# Finding the biaxial strain in the (001) plane that gives NdBi2BrO4 (P4/mmm) a desired density

The question addressed here is at which biaxial strain in the (001) plane the density of NdBi2BrO4 (P4/mmm) reaches 8.309 g/cm³, within 0.020 g/cm³, and it is answered by PBEsol calculations in VASP 6.6.1. Calculations are available only at -2.4, -1.2, 0, +1.2 and +2.4 %, so the answer can be given only in terms of these settings.

The first run, at 0 %, gives 8.406 g/cm³. It is established that stretching a crystal usually lowers its density. As the value found up to this point is too high, the search continued at +2.4 %, where the calculation gave 8.191 g/cm³. Drawing a straight line through the two most recent runs places the target at roughly +1.1 %, so the next run is made at the nearest available setting, +1.2 %, and gives 8.297 g/cm³. At +1.2 %, the calculation gives 8.297 g/cm³, which is close enough to 8.309 g/cm³, and the search therefore stops after three runs.